We look among 16 crystals of space group I-42m for one whose formation energy is -1.59 eV/atom, to within 0.09 eV/atom. Each candidate is calculated separately with PBE in GPAW.

The mean atomic mass of every candidate is already known:

```
candidate   mean atomic mass (u)
NaLaPb2O6                     67
SrZr2PbO6                     57
Rb3NbTe4                     107
SrTiAl2O6                     29
Rb3NbS4                       60
NaLaRu2O6                     46
KScTi2O6                      28
Ba4H3Cl4F                     59
Li4TiS4                       23
TiCu4S4                       48
BaZrAl2S6                     47
SrCaRu2O6                     43
TiAu4S4                      107
Rb3NbSe4                      83
BaZrAl2Se6                    76
CaZrAl2Se6                    66
```

Earlier results for crystals of space group I-42m show that those with a higher mean atomic mass mostly have a higher formation energy. That guides the choice here.

Starting with TiAu4S4, we get a formation energy of -0.26 eV/atom. Too high. So next a crystal with a lower mean atomic mass: CaZrAl2Se6, whose mean atomic mass is 66 u. It gives -0.86 eV/atom. Above target. Next is SrCaRu2O6, with a lower mean atomic mass of 43 u. Result: -1.77 eV/atom. Linear estimate from the last two results: a mean atomic mass of about 48 u. The closest remaining candidate is TiCu4S4 (48 u). Result: -0.62 eV/atom. Since that is too high, we pick a crystal with a lower mean atomic mass, namely NaLaRu2O6 at 46 u. It gives -1.67 eV/atom. That matches the target of -1.59 eV/atom, so this crystal is the one, found after five runs.